### Tuning the maximum atomic spin moment of NiS (rock salt) by strain along [111] under uniaxial stress

At what strain along [111] under uniaxial stress does the maximum atomic spin moment of NiS (rock salt) come to 0.073 μB, within 0.008 μB? Calculations with PBE in Quantum ESPRESSO will settle this. The calculations are limited to a fixed set of settings, namely 0, +1.5, +3 and +4.5 %, and no values in between are available.

We begin at 0 % and obtain 0.001 μB. The first run used a setting at one end of the available range, and its value came out too low. Only settings on one side remain, so the next run uses +1.5 %. It gives 0.023 μB. Treating the last two runs as lying on a straight line, the target falls at about +4.9 %. At +4.5 %, the nearest available setting, we find 0.165 μB. A straight line through the last two runs reaches the target at about +2.6 %. The nearest available setting is +3 %, and it gives 0.074 μB. That meets the tolerance, and we can stop after four runs.